Which of 11 crystals of two elements has a band gap of 4.54 eV, within 0.20 eV? Candidates are calculated one at a time with r2SCAN in GPAW. The structures were not relaxed with the method used here but with PBEsol. Below, each candidate is listed with its known mean atomic mass.

| candidate | mean atomic mass (u) |
|---|---|
| NaN3 (R-3m) | 16.25 |
| FeSi (P2_13) | 41.97 |
| HfRh3 (Cu3Au type) | 121.81 |
| CoSi (Pnma) | 43.51 |
| LiF (wurtzite) | 12.97 |
| Li2O (antifluorite) | 9.96 |
| LiS (P6_3/mmc) | 19.50 |
| HfTi (Pmm2) | 113.18 |
| Li3N (P6/mmm) | 8.71 |
| AlRu (CsCl type) | 64.03 |
| Sn3C5 (P-43m) | 52.02 |

For crystals of two elements, earlier results link the mean atomic mass to the band gap. Those with a higher mean atomic mass mostly have a smaller band gap. The search makes use of this trend.

Candidate 1 is Li2O. Its band gap is 5.76 eV. The value lies above the target. The next choice is NaN3, with a higher mean atomic mass of 16.25 u. It gives 4.45 eV. This crystal is the one that was sought. Its value matches the target of 4.54 eV within the tolerance.